# Finding the right biaxial strain in the (010) plane for a target in-plane stress of Mg2ZnO3 (Immm)

At what biaxial strain in the (010) plane is the in-plane stress of Mg2ZnO3 (Immm) equal to -3.103 GPa, within 0.600 GPa? We settle this with PET-MAD-S 1.6 calculations in UPET 0.3.1. Only the settings -2, -1, +1 and +2 % can actually be computed here.

A first run at +1 % comes out at 2.813 GPa.
We are too high at the moment. Recall that more stretching needs more tensile stress. Following that, we try -1 % next, which gives -3.205 GPa.
That is within the tolerance, so the search ends here after two runs.
Interpolated between the runs, the setting for exactly -3.103 GPa comes out near -0.97 %.